Of 13 crystals of space group P4/mmm that contain chlorine, one was sought with a volume per atom of 34.686 Å³, within 0.700 Å³. The volume per atom was calculated candidate by candidate, using PBE in VASP. Before the runs, the mean atomic mass of all candidates was available, as follows.

```
candidate   mean atomic mass (u)
Pb2SbCl                   142.90
Rb2SnPbCl6                 70.95
Rb2BrCl                    71.57
Tl2PdCl4                   93.85
TaClO2                     62.10
Cs2SrPbCl6                 77.33
MgCuPCl                    38.57
CsSrBrCl2                  74.27
Rb2NaBiCl6                 61.56
RbKCd2Cl6                  56.21
LiAgCl2                    46.43
NaAgCl2                    50.44
BaSrCl4                    61.12
```

Previous results for crystals of space group P4/mmm that contain chlorine had shown that the volume per atom was mostly larger where the mean atomic mass was higher. This was used to pick candidates.

Started with CsSrBrCl2, which gave 39.585 Å³.

Too high, so a crystal with a lower mean atomic mass was taken next: RbKCd2Cl6 (mean atomic mass 56.21 u). It gave 29.255 Å³.

A straight line through the last two results put the target at a mean atomic mass of about 65.71 u. Of those left, TaClO2 came nearest (62.10 u) and gave 18.882 Å³.

Contrary to the guide, TaClO2 gave a result further from the target, which showed that the mean atomic mass was not all that counted. Search continued. To bring the value up toward the target, a higher mean atomic mass was tried: Rb2BrCl, at 71.57 u, which gave 34.468 Å³.

Its result lay within the tolerance, so this was the crystal looked for. The search ended after four runs.